### The biaxial strain in the (001) plane at which TiTaMo4 (P2/m) attains a given in-plane stress

The biaxial strain in the (001) plane is sought at which TiTaMo4 (P2/m) has an in-plane stress of -2.69 GPa, within 0.50 GPa, using calculations with LDA in SIESTA. Runs could be performed at -1.5, -0.75, +0.75 and +1.5 % and at no other settings.

Starting at +0.75 %, the result is 2.67 GPa. It is known that more stretching needs more tensile stress. As the current value is too high, the next run uses -0.75 % and gives -2.70 GPa. With this value inside the tolerance, no further runs are needed. By interpolation between the runs, the setting for exactly -2.69 GPa is about -0.747 %.